The aim here is to identify, among 9 crystals that contain copper, a crystal whose longitudinal speed of sound equals 4.696 km/s within 0.050 km/s. Candidates are calculated one after another with MACE-MPA-0 in MACE. Previous calculations supply the following values of the mean nearest-neighbour distance for the candidates.

```
candidate   structure  mean nearest-neighbour distance (Å)
AlCo2Cu         P-6m2                               2.4899
CoCu2Pt          P4mm                               2.5653
InCu9SnSb        P4mm                               2.7278
CuIr2          I4/mmm                               2.6710
Al4Cu            C2/m                               2.6631
CoCu5            P2/m                               2.5224
Nb2CuSi2         Immm                               2.4481
Co3Cu      Cu3Au type                               2.5097
Cu3AgRh2           Pm                               2.6152
```

In earlier results for crystals that contain copper, the mean nearest-neighbour distance and the longitudinal speed of sound mostly move in opposite directions, those with a larger mean nearest-neighbour distance having a lower longitudinal speed of sound. This serves as a guide to the choice. For Co3Cu, the first candidate, the calculation yields 5.828 km/s. The result lies above the target. A candidate with a larger mean nearest-neighbour distance is therefore selected, namely Al4Cu, at 2.6631 Å, and its calculation yields 5.472 km/s. Since the value exceeds the target, the next candidate should have a larger mean nearest-neighbour distance. The choice falls on InCu9SnSb (2.7278 Å), which gives 4.111 km/s. A linear estimate from the last two results suggests a mean nearest-neighbour distance of roughly 2.7000 Å. Among the candidates left, CuIr2 (2.6710 Å) is nearest, and its calculation yields 4.723 km/s. This crystal is therefore the one sought, and the search ends.